Tuning the lattice parameter a of WSiGe (I4mm) by share of W replaced by Mo

The aim is to determine at which share of W replaced by Mo the lattice parameter a of WSiGe (I4mm) reaches 3.2697 Å, within 0.0007 Å. This is addressed with calculations at the PET-OMat-S level in UPET 0.3.1. Calculations are available only at 0, 25, 50, 75 and 100 %.

A first calculation at 0 % yields 3.2840 Å. A value that is too high at the very edge of the range leaves only one direction open. Accordingly, 50 % is tried next, with a result of 3.2766 Å. A straight line through the last two runs reaches the target at about 97 %. The nearest available setting lies at 100 %, where the result is 3.2694 Å. This satisfies the tolerance. The search therefore ends, having required three runs in total.